For LaYAl2O6 (R32), the aim is to find the biaxial strain in the (0001) plane at which the density comes to 5.90 g/cm³, within 0.02 g/cm³, using PBE calculations in Quantum ESPRESSO 7.5. Only the settings -2, -1, 0, +1 and +2 % were available for the runs.

A first run is made at 0 % and gives 5.81 g/cm³. It is known that stretching a crystal usually lowers its density. With the present value too low, the next run therefore uses -1 %, which yields 5.90 g/cm³. Here the tolerance is met, and the search stops after two runs in total.